The goal is a density of 6.94 g/cm³ for Ba2NbInO6 (P4/mmm), with a tolerance of 0.01 g/cm³, and the setting we vary is the pressure. Each run is a PBEsol calculation in GPAW 26.7.0. Runs exist for 0, 1.5, 3 and 4.5 GPa. Those are the only settings we can pick from.

We start at 0 GPa and get 6.73 g/cm³. The value so far is too low. We know that pressure raises the density, so the next setting should lie on the side that corrects this. That points to 1.5 GPa, which gives 6.81 g/cm³. A linear estimate from the last two points puts the target near 3.9 GPa. So we go to 4.5 GPa, the closest available setting, and get 6.94 g/cm³. Since this is within the tolerance of the target value, there is no need for another run.